The question was at which biaxial strain in the (001) plane the density of Ti2TaNbRu4 (P4/mmm) comes to 10.42 g/cm³, within 0.01 g/cm³. We answered it with PBE calculations in VASP. Only the settings 0, +0.8, +1.6 and +2.4 % can be computed.

The first run, at 0 %, gave 10.51 g/cm³. So far the result is too high. It is known that stretching a crystal usually lowers its density. The search therefore moves to +1.6 %. There the value is 10.37 g/cm³. The last two runs define a straight line that meets the target at roughly +1.03 %. The nearest setting we could use was +0.8 %, and it gave 10.42 g/cm³. This lies within the tolerance of the target value. No further runs are needed.

The following table summarizes every run in the sequence in which it was carried out.

```
strain (%)  density (g/cm³)
0                     10.51
1.6                   10.37
0.8                   10.42
```